This record follows a search for the thickness of a film with (11-20) faces that brings the density of states near the Fermi level of CoPdO2 (R-3m) to 0.69 states/eV per atom, within 0.02 states/eV per atom. All runs used LDA in VASP. Calculations are available only at the following settings: 4.2, 5.6, 7 and 8.4 Å.

The first run, at 8.4 Å, gives 0.54 states/eV per atom. The first run was made at an extreme setting, and the result was below the target. Only one side of the range is left to try. With 7 Å the value is 0.59 states/eV per atom.

We are closer but not yet there, so the next run goes further, to 5.6 Å, and gives 0.70 states/eV per atom. Since this is within the tolerance, the search is complete.